**Which of the crystals that contain oxygen has the wanted effective electron mass?**

Task: which of 11 crystals that contain oxygen has an effective electron mass of 0.77 mₑ, within 0.04 mₑ? We calculate the effective electron mass with PBEsol in VASP 6.6.1, one candidate at a time.

Earlier calculations give the band gap of each candidate. The table lists them.

| candidate | structure | band gap (eV) |
|---|---|---|
| Ta3SbO10 | Pmm2 | 1.263 |
| ZrHf6SnO16 | Amm2 | 3.922 |
| Zr3TiO8 | P-4m2 | 2.286 |
| Sc2CuAgO4 | P-6m2 | 1.990 |
| ScTaO4 | Pnc2 | 3.571 |
| BaSrZrPbO6 | P4_2/mmc | 1.686 |
| Na2Li2TeO | R3m | 0.955 |
| Mg2SiGeO6 | R3 | 4.656 |
| SrAl2SnO6 | I-42m | 0.893 |
| Ca3NbAlO7 | I4mm | 0.611 |
| Mg2HfSnO6 | P4/mmm | 0.796 |

Among crystals that contain oxygen, the effective electron mass is mostly larger where the band gap is larger. This is known from earlier results. We choose candidates with it in mind.

We start with SrAl2SnO6. Its effective electron mass comes out as 0.31 mₑ.

Too low. We move to a larger band gap and choose Zr3TiO8, whose band gap is 2.286 eV. The result is 1.20 mₑ.

The linear estimate for the band gap is about 1.613 eV. No crystal left matches it exactly. BaSrZrPbO6 comes closest with 1.686 eV and gives 0.30 mₑ.

A straight line through the last two results reaches the target at a band gap of about 1.999 eV. The nearest remaining candidate is Sc2CuAgO4, with 1.990 eV. We get 0.77 mₑ.

This matches the target of 0.77 mₑ. The search ends here.